Solving for the biaxial strain in the (110) plane at which Pb2SeS (P4/mmm) reaches a target strain normal to the plane

The biaxial strain in the (110) plane is varied for Pb2SeS (P4/mmm). The aim is a strain normal to the plane of 0.22 %, with a tolerance of 0.04 %. SIESTA 5.4.2 computes each run with LDA. We can run the calculation at -2.4, -1.2, +1.2 and +2.4 %, and at no other setting.

At -2.4 %, the first run yields 0.43 %. The value so far is too high. We know that a crystal that is stretched in a plane usually gets thinner across it. The next setting is therefore -1.2 %. It gives 0.21 %. The result is close enough to 0.22 %. No further run is needed.